Locating the pressure at which SiGe (P3m1) reached the desired mean nearest-neighbour distance

Calculations with PET-OMAD-S in UPET 0.3.1 were made to find at which pressure the mean nearest-neighbour distance of SiGe (P3m1) would come to 2.3746 Å, with a tolerance of 0.0010 Å. Calculations could be performed at 0, 1, 2 and 3 GPa, and at these settings alone.

The first run, at 0 GPa, gave 2.3840 Å. Because pressure usually brings the atoms closer together, and the value up to this point was too high, 2 GPa was taken as the next setting. It yielded 2.3650 Å. A straight line through the two most recent runs met the target at roughly 1.0 GPa. Since 1 GPa was the nearest available setting, it was taken next. It gave 2.3742 Å. This lay within the tolerance of the target, and the search ended there after three runs.